**Search among films with (11-20) faces for a given surface energy**

Which of 14 films with (11-20) faces has a surface energy of 0.40 J/m², within 0.10 J/m²? Candidates are calculated one after another with PET-OMat-S, run in UPET 0.3.1.

Earlier calculations give the following values of mean nearest-neighbour distance for the candidates.

```
candidate          crystal structure    film  mean nearest-neighbour distance (Å)
Al2Cu(11-20)               CdI2 type   4.3 Å                               2.5554
WMo2C3(11-20)                  P-6m2   5.8 Å                               2.0844
AuGe2SbTe5(11-20)               P3m1   4.3 Å                               2.7207
Ta2AlC(11-20)                   R-3m   6.2 Å                               2.2797
NiCu(11-20)                     R-3m   7.4 Å                               2.4231
AlWCN(11-20)                    P3m1   6.2 Å                               1.9142
Ba2SrSi6(11-20)                P-3m1   6.0 Å                               2.7513
HfN(11-20)                  wurtzite   3.5 Å                               2.1371
CuAuSn2(11-20)                 P-3m1   8.6 Å                               2.6714
VP(11-20)                  NiAs type  11.0 Å                               2.3441
AlGa2As3(11-20)                 P3m1  10.0 Å                               2.4695
HgCdSe2(11-20)                  P3m1   6.6 Å                               2.6346
EuAl2Si2(11-20)                P-3m1   6.3 Å                               2.5921
MoC(11-20)                   WC type   7.3 Å                               2.1103
```

Among films with (11-20) faces, a larger mean nearest-neighbour distance has mostly gone with a lower surface energy in earlier results. The choice is guided by this.

1. The first candidate is Al2Cu(11-20), with a surface energy of 1.16 J/m².
2. To bring the result down, AuGe2SbTe5(11-20) is calculated next, with a larger mean nearest-neighbour distance of 2.7207 Å. It gives 0.10 J/m².
3. A straight line through the last two points meets the target at a mean nearest-neighbour distance of about 2.6739 Å. CuAuSn2(11-20) is taken as nearest, at 2.6714 Å, and gives 0.69 J/m².

Result of the search: no match. The mean nearest-neighbour distance of the wanted crystal is bounded by the results so far and by the search rule to the range from 2.6714 Å to 2.7207 Å. The untried candidates include no crystal in this range. The closest value, 0.69 J/m², was obtained for CuAuSn2(11-20).